Target: a volume per atom of 12.935 Å³ for ZrHf4C5 (I4/mmm), within 0.030 Å³. Parameter: biaxial strain in the (001) plane. Method: PBE in VASP. Calculations are available only at the following settings: -1.5, -0.75, 0, +0.75 and +1.5 %.

The first run, at 0 %, gives 12.648 Å³.
So far the value is too low. It is known that stretching a crystal usually gives it more volume. The next setting is therefore +1.5 %, which gives 12.954 Å³.
The deviation from the target is within the tolerance, which ends the search.